The question was which of 10 crystals that contain sodium has a formation energy of -0.8913 eV/atom, within 0.0700 eV/atom. The formation energy had to be calculated with PBE in the unnamed code for one candidate at a time. Earlier calculations provide the mean nearest-neighbour distance for all of the candidates, which I list here.

```
candidate   structure  mean nearest-neighbour distance (Å)
NaEuInHg       P4/nmm                               3.3058
Na2HgSI        P4/mmm                               2.8944
NaLiTa2O6         R32                               2.0373
NaZr2BiO6        Amm2                               2.0906
Na6AgAuO4        Cmmm                               2.1729
NaLaHf2O6        Cmmm                               2.1831
NaLiNbSbO6         R3                               2.0143
Na3Li5Se4       P-43m                               2.7216
Ba3NaRu2O9   P6_3/mmc                               2.1459
NaBiO2       P6_3/mmc                               2.2158
```

For crystals that contain sodium, earlier results indicate that the formation energy is mostly higher where the mean nearest-neighbour distance is larger. The choice of candidates followed this.

I began with NaZr2BiO6, whose formation energy came out as -2.5572 eV/atom. Since this falls short of the target, I turned to a crystal with a larger mean nearest-neighbour distance, namely Na3Li5Se4 (2.7216 Å), and obtained -1.1425 eV/atom. A linear estimate from the last two results gives a mean nearest-neighbour distance of about 2.8336 Å. The closest remaining candidate is Na2HgSI, with 2.8944 Å, which gave -0.8439 eV/atom. This crystal is therefore the one sought, found after three runs.